Target: a band gap of 2.3 eV, within 0.1 eV, among 10 crystals of three elements. Candidates are calculated one at a time with PBE in GPAW 26.7.0. Structures: relaxed with r2SCAN prior to these calculations. Candidates, with mean atomic mass as already known:

```
candidate	structure	mean atomic mass (u)
Rb2SnBr6	Fm-3m	85.5
Zr3HfSe8	C222	90.3
Ga2CdSe4	I-4	81.1
AuPdBi8	C222	197.5
Cs2TiCl6	Fm-3m	58.5
TiNiO3	R3c	30.9
NaCu2Br3	Cmcm	65.0
TiNbMo2	Imm2	83.2
Si3CO8	P3	18.7
TaAlRu2	P4/mmm	102.5
```

For crystals of three elements, earlier results indicate that band gaps mostly fall as mean atomic masses rise. Candidates are chosen accordingly.

1. First candidate: Rb2SnBr6. Its band gap is 1.3 eV.
2. Below target. Cs2TiCl6, whose mean atomic mass is lower at 58.5 u, gives 2.3 eV.

This crystal satisfies the search for 2.3 eV. Total: two runs.